Our target is a volume per atom of 18.13 Å³ for ScNiSb (half-Heusler), with a tolerance of 0.02 Å³. The setting we vary is the strain along [001] under uniaxial stress, and each run uses WC in Quantum ESPRESSO. Only the settings -2.4, -1.2, 0, +1.2 and +2.4 % can be used for runs.

A first run at 0 % yields 18.34 Å³. The current value is too high. Since stretching a crystal usually gives it more volume, the next setting has to lie on the side that corrects this, which is -2.4 %. It gives 18.12 Å³. That is close enough to 18.13 Å³ to fall within the tolerance, and the search stops after two runs.